Target: a transverse speed of sound of 1.733 km/s ± 0.050 km/s, sought among 12 crystals that contain sulfur. Each candidate is a separate PBE+D3 calculation in CP2K. The candidates and their previously known mean atomic mass are listed here.

| candidate | mean atomic mass (u) |
|---|---|
| LiAgS (half-Heusler) | 49 |
| GaInS3 (R3c) | 56 |
| ZnIn2S4 (I-4) | 60 |
| AlGaIn2S6 (R3) | 52 |
| Ag2S (Pn-3m) | 83 |
| Ba2S3 (I4_1md) | 74 |
| Cd2SeS (P-4m2) | 84 |
| Cd4SeS3 (P-43m) | 78 |
| Hg3TeSeS (P3m1) | 140 |
| LiGaSeS (Cm) | 47 |
| Cd5Hg2TeS6 (R3m) | 92 |
| LiSbS2 (R-3m) | 48 |

Among crystals that contain sulfur, a higher mean atomic mass has mostly gone with a lower transverse speed of sound in earlier results. The search used this as a guide.

A first calculation for ZnIn2S4 returns 2.241 km/s. As the result exceeds the target, the next candidate has a higher mean atomic mass. Ag2S (83 u) yields 0.389 km/s. On a linear estimate the target corresponds to a mean atomic mass of about 66 u. Among those left, Ba2S3 lies closest with 74 u. Its result is 1.849 km/s. Draw a straight line through the last two results. It reaches the target near a mean atomic mass of 75 u. The closest remaining candidate is Cd4SeS3 (78 u), and it gives 1.752 km/s. Cd4SeS3 gives 1.752 km/s and so meets the target. In all, four runs were needed.